For 12 crystals that contain magnesium, the question is which one reaches a band gap of 1.323 eV within 0.050 eV. One candidate after another is calculated with optB88-vdW, using CP2K. Structural relaxation preceded the calculations and was carried out with PBEsol.

The mean atomic mass is already known for every candidate and is listed below.

| candidate | structure | mean atomic mass (u) |
|---|---|---|
| MgCd3Se3S | R3m | 78.8 |
| Mg2ZnGeS4 | P4mm | 39.4 |
| Mg3Zn5SeS7 | P3m1 | 44.0 |
| MgCdPt4 | P-6 | 152.8 |
| Mg3Cd5SeS7 | P3m1 | 58.6 |
| MgZn3O4 | Cm | 35.6 |
| MgCd3O4 | Amm2 | 53.2 |
| Mg2Cd4Te3Se3 | P3m1 | 93.2 |
| Mg2AgAuSb2 | P-4m2 | 99.5 |
| MgZn7Te8 | Pm | 93.9 |
| MgAuPt4 | P-6 | 166.9 |
| BaMg2As2 | P-3m1 | 67.2 |

Previous results show a trend within crystals that contain magnesium: a higher mean atomic mass mostly goes with a smaller band gap. The search uses this to choose.

The search starts with MgCd3Se3S, whose band gap is found to be 0.869 eV. Because the last result is too low, MgCd3O4 is chosen next for its lower mean atomic mass, 53.2 u. It yields 0.328 eV. Contrary to the rule of thumb, MgCd3O4 gives a value further from the target, which shows that the mean atomic mass is not the only factor. Further candidates are calculated. Since the result falls short of the target, the next candidate is MgZn3O4, with a lower mean atomic mass of 35.6 u. Its result is 1.335 eV. With this value inside the tolerance, the search is complete after three runs.